# Searching crystals that contain arsenic for a given formation energy

Problem: from 10 crystals that contain arsenic, find a crystal with a formation energy of -0.222 eV/atom (tolerance 0.007 eV/atom). The formation energy is computed with SG4 in VASP for one candidate at a time.

The volume per atom of each candidate is known from earlier calculations and is listed below.

```
candidate	volume per atom (Å³)
Ga2SbAs (R3m)	25.501
In2SbAs (R3m)	31.277
CuAgSi4As6 (Cm)	21.109
MgGa2SiAs4 (Ama2)	23.020
MgGa2SiAs4 (Aem2)	22.929
MgGeAs2 (I-42d)	24.459
Al6As5N (P31m)	19.968
MgGeSbAs (P-4)	27.010
AlAs (Cmcm)	17.912
MgGeSbAs (I2_12_12_1)	27.436
```

For crystals that contain arsenic, earlier results indicate that a larger volume per atom mostly goes with a higher formation energy. The search uses this relation. The search begins with MgGeAs2, and the result is -0.185 eV/atom. The result is above the target. The next candidate should have a smaller volume per atom, and MgGa2SiAs4 (Ama2) (volume per atom 23.020 Å³) gives -0.198 eV/atom. A linear estimate places the target near a volume per atom of 20.363 Å³. The next candidate is Al6As5N (19.968 Å³), the closest of those remaining, with a result of -0.441 eV/atom. From a linear estimate, the target corresponds to a volume per atom of roughly 22.719 Å³. We therefore calculate MgGa2SiAs4 (Aem2), whose volume per atom of 22.929 Å³ is nearest to this, and obtain -0.217 eV/atom. This matches the target of -0.222 eV/atom within the tolerance. The crystal sought has been found.